# Bulk modulus among crystals of space group Pm-3m

The target is a bulk modulus of 220 GPa, within 8 GPa. The candidates are 12 crystals of space group Pm-3m. They are calculated one after the other with PBEsol in VASP. The mean nearest-neighbour distance of every candidate has been calculated before. These values appear in the table.

```
candidate  mean nearest-neighbour distance (Å)
ZnFe3C                                  2.0178
MgNi3C                                  2.0432
La3ScAs4                                2.9883
Ag4Br3Cl                                2.8105
CaCd3F8                                 2.3403
ZnNi3C                                  2.0154
Ba3GeO4                                 2.6882
Cs3KH4                                  3.0743
Ca3SnSe                                 2.9202
K3NaH4                                  2.7228
Ba3CdO4                                 2.6681
YIn3N4                                  2.3566
```

Earlier work on crystals of space group Pm-3m links mean nearest-neighbour distance to bulk modulus. A larger mean nearest-neighbour distance mostly comes with a lower bulk modulus. The choice of candidates follows this. The search begins with YIn3N4. The result is 170 GPa. The value falls short. A smaller mean nearest-neighbour distance should help, so MgNi3C (2.0432 Å) is next. It gives 193 GPa. The result is below the target, so we pick a crystal with a smaller mean nearest-neighbour distance. This is ZnNi3C, with 2.0154 Å. It yields 220 GPa. This crystal is the one we were looking for. The search ends after three runs.